# A screen of crystals that contain sulfur for a given density

Target: a density of 4.3 g/cm³ ± 0.2 g/cm³, sought among 11 crystals that contain sulfur. Each candidate is a separate r2SCAN calculation in VASP. The candidates and their previously known mean atomic mass are listed here.

```json
[
  {"candidate": "Cd2Hg2SeS3", "structure": "P3m1", "mean atomic mass (u)": 100},
  {"candidate": "ZnAlGaS4", "structure": "I-4", "mean atomic mass (u)": 41},
  {"candidate": "NaMoSO", "structure": "R3m", "mean atomic mass (u)": 42},
  {"candidate": "Mg4TeSeS2", "structure": "Cm", "mean atomic mass (u)": 46},
  {"candidate": "Pd4SeS7", "structure": "R3", "mean atomic mass (u)": 61},
  {"candidate": "GeS2", "structure": "P3_121", "mean atomic mass (u)": 46},
  {"candidate": "Tl4SeS3", "structure": "Fmm2", "mean atomic mass (u)": 124},
  {"candidate": "Hf5S2N5", "structure": "C2/m", "mean atomic mass (u)": 86},
  {"candidate": "CaYSbS", "structure": "P4/mmm", "mean atomic mass (u)": 71},
  {"candidate": "Rb4B4Se5S7", "structure": "P1", "mean atomic mass (u)": 50},
  {"candidate": "La3AgSiS7", "structure": "P6_3", "mean atomic mass (u)": 65}
]
```

For crystals that contain sulfur, earlier results link a higher mean atomic mass to a higher density in most cases, so candidates were chosen with this in mind. The first candidate is Cd2Hg2SeS3, with a density of 6.2 g/cm³. Too high. Moving to a lower mean atomic mass, the search takes CaYSbS, at 71 u, which returns 4.3 g/cm³. That matches 4.3 g/cm³ closely enough, so the search stops after two runs.